**Crystals of space group P4/mmm that contain oxygen with a given degree of spin polarisation near the Fermi level**

The search seeks, among 9 crystals of space group P4/mmm that contain oxygen, one with a degree of spin polarisation near the Fermi level of 41.87 % to within 2.00 %, calculating each candidate in turn with vdW-DF-cx in SIESTA 5.4.2. Before these calculations, the structures were relaxed with PBE.

For each candidate the mean atomic mass is known beforehand:

```
candidate,mean atomic mass (u)
La2VFeO6,48.1
La2MnFeO6,48.5
La2FeCoO6,48.9
La2VRuO6,52.6
K2IrMoO6,46.2
Ba2TaFeO6,60.7
La2VMnO6,48.0
La2VCrO6,47.7
La2CrFeO6,48.2
```

Earlier results for crystals of space group P4/mmm that contain oxygen show that those with a higher mean atomic mass mostly have a higher degree of spin polarisation near the Fermi level, which guides the choice of candidates.

La2VMnO6 is taken first and gives 23.93 %.

To raise the result, La2FeCoO6, with a higher mean atomic mass of 48.9 u, is calculated next: 68.34 %.

The last two results, joined by a straight line, point to a mean atomic mass near 48.4 u. Among those left, La2MnFeO6 at 48.5 u is closest, and it gives 43.04 %.

The search ends here, as this crystal fulfils the requirement.